Question: at what strain along [100] under uniaxial stress is the uniaxial stress of RbKH4N2 (Pm) equal to 0.416 GPa, within 0.040 GPa? Method: LDA calculations with GPAW 26.7.0. Only the settings -1.5, -0.75, +0.75 and +1.5 % are available for runs.

The search begins at -0.75 %, which gives -0.225 GPa. The current value is too low. Since more stretching needs more tensile stress, we choose +0.75 %, and the result is 0.223 GPa. From the last two runs, a linear estimate puts the target at about +1.40 %. At +1.5 %, the nearest available setting, the result is 0.444 GPa. That is close enough to the target of 0.416 GPa, and we are done after three runs.